**Screening crystals that contain hafnium for a chosen density of states near the Fermi level**

Among 14 crystals that contain hafnium, one with a density of states near the Fermi level of 1.49 states/eV per atom, within 0.03 states/eV per atom, is sought. Candidates are calculated one at a time with PBEsol in VASP 6.6.1. The volume per atom of the candidates, taken from earlier calculations, is listed below.

| candidate | structure | volume per atom (Å³) |
|---|---|---|
| HfNbRu2N4 | P3m1 | 12.16 |
| Hf3TiC4 | Pm-3m | 11.71 |
| Hf2InC | R3m | 17.20 |
| HfMoC2 | P-3m1 | 11.62 |
| ZrHf2AsC | R3m | 17.31 |
| Hf2TiN3 | I4/mmm | 10.78 |
| ZrHfN2 | I4_1/amd | 11.57 |
| Sr2HfRuO6 | I4/m | 12.67 |
| Zr2Hf3C5 | R-3m | 12.42 |
| Hf3CN2 | I4/mmm | 11.62 |
| HfNb3Si4 | Pmmm | 15.79 |
| Hf2NiCu | Amm2 | 16.05 |
| HfTa3 | Cmmm | 18.47 |
| HfTiNb2Si4 | Pm | 15.34 |

For crystals that contain hafnium, earlier results link a larger volume per atom to a higher density of states near the Fermi level in most cases, which guides the choice of candidate. The search starts with Hf3CN2: 0.24 states/eV per atom. That is too low, so a crystal with a larger volume per atom comes next: HfTa3, with 18.47 Å³. It gives 1.48 states/eV per atom. This crystal is the one looked for, found after two runs.